### Matching a wanted longitudinal speed of sound within crystals that contain titanium

I wanted to find, among 9 crystals that contain titanium, one with a longitudinal speed of sound of 4.6 km/s give or take 0.1 km/s. Each candidate was calculated in turn with MACE-MPA-0 in MACE 0.3.16. The mean atomic mass is already known for every candidate, as listed below.

| candidate | mean atomic mass (u) |
|---|---|
| MgTi2CdO6 (R3) | 33 |
| TiInO3 (R3c) | 42 |
| LaTiSi (I4_1md) | 72 |
| Y2HfTiO7 (C2/m) | 47 |
| Ti7IrSi8 (Pm) | 47 |
| TiCu (Pmma) | 56 |
| TiNbAlC (P-6m2) | 45 |
| Ti3AlN4 (R-3m) | 28 |
| CaTi2SnO6 (Amm2) | 35 |

Among crystals that contain titanium, a higher mean atomic mass has mostly gone with a lower longitudinal speed of sound in earlier results. I relied on that when picking candidates. The first run, on TiNbAlC, gives 7.2 km/s. This is too high, so a crystal with a higher mean atomic mass is next: LaTiSi, with 72 u. It gives 4.6 km/s. This crystal is the one I was searching for.